Among 16 point defects in crystals that contain nitrogen, one with a change in volume per atom within 0.10 % of 1.39 % is sought. Calculations with PET-OMAD-S in UPET are run for one candidate at a time. From earlier calculations, the candidates have the following values of the distance to the site's neighbours.

| candidate | crystal structure | defect | mean distance to neighbours (Å) |
|---|---|---|---|
| Ga3In5N8 | P-4 | Ge-doped, cell of 32 atoms | 1.903 |
| Zr2Hf2CN3 | P3m1 | Sn-doped, cell of 32 atoms | 2.387 |
| TiW3C2N2 | P3m1 | B-doped, cell of 32 atoms | 2.192 |
| Y3Sc4N7 | C2/m | 8.33% Ca | 2.417 |
| NbWCN | P3m1 | Mo-doped, cell of 36 atoms | 2.164 |
| ZrTiInN | P-6m2 | Cd-doped, cell of 32 atoms | 3.064 |
| HfMoN2 | P-6m2 | 11.1% Zr | 2.307 |
| WN | P6_3mc | Bi-doped, cell of 32 atoms | 2.391 |
| ZrTi2N3 | Immm | Mo-doped, cell of 30 atoms | 2.183 |
| AlGaInN3 | P3m1 | 25% Ge | 1.954 |
| Ti4C3N | Pm-3m | S-doped, cell of 32 atoms | 2.296 |
| ScN | rock salt | Zr-doped, cell of 32 atoms | 2.220 |
| AlGa5N6 | R3 | Ge-doped, cell of 24 atoms | 1.892 |
| HfTi4N5 | R-3m | Na-doped, cell of 40 atoms | 2.248 |
| Ga2AsN | R3m | Sb-doped, cell of 28 atoms | 2.512 |
| Zr3TiN4 | P4/mmm | Cl-doped, cell of 32 atoms | 2.459 |

For point defects in crystals that contain nitrogen, earlier results suggest that the change in volume per atom is mostly larger where the distance to the site's neighbours is larger. Candidates are chosen with this in mind.

The first candidate is B-doped TiW3C2N2, and its change in volume per atom comes out as 0.40 %. Since the value is below the target, a candidate with a larger distance to the site's neighbours is chosen: Sn-doped Zr2Hf2CN3, at 2.387 Å. Its result is 1.28 %. A linear estimate from the last two results gives a distance to the site's neighbours of about 2.411 Å. With 2.417 Å, Y3Sc4N7 with 8.33% Ca is the closest of the remaining crystals, and it yields 1.32 %. The search ends here, since this crystal meets the target of 1.39 %.